The goal is a crystal with an entropy at 298 K of 26.77 J/(K·mol of atoms), within 1.00 J/(K·mol of atoms). The candidates are 13 crystals of three elements. We compute them one after another with r2SCAN in VASP 6.6.1.

Previous calculations provide the mean nearest-neighbour distance for all candidates. The table below collects them.

| candidate | structure | mean nearest-neighbour distance (Å) |
|---|---|---|
| NiPt3Si8 | Pm-3m | 2.402 |
| InBiTe2 | R-3m | 3.209 |
| CaCd3F8 | Pm-3m | 2.345 |
| K2PtCl4 | P4/mmm | 2.577 |
| MgHgTe2 | P-4m2 | 2.809 |
| Ga3AlN4 | Cm | 1.919 |
| Sc3GaO | Pm-3m | 2.354 |
| TiAlN2 | P4/mmm | 2.071 |
| Si3SnO8 | Pmmm | 1.800 |
| NbAlO4 | P2/c | 1.890 |
| K2PdCl4 | P4/mmm | 2.578 |
| Si3GeO8 | Cmmm | 1.777 |
| CoPdO2 | R-3m | 1.922 |

The choice of candidates follows a trend in earlier results for crystals of three elements. There, a larger mean nearest-neighbour distance mostly comes with a higher entropy at 298 K. The first candidate is Ga3AlN4. Its entropy at 298 K comes out as 14.48 J/(K·mol of atoms). The result undershoots. A larger mean nearest-neighbour distance should help, so we take CaCd3F8 (2.345 Å). It returns 25.64 J/(K·mol of atoms). A linear estimate from the last two results suggests a mean nearest-neighbour distance near 2.388 Å. The closest remaining candidate is NiPt3Si8, with 2.402 Å. Its result is 25.91 J/(K·mol of atoms). The target, 26.77 J/(K·mol of atoms), is thus met by this crystal. In total the search took three runs.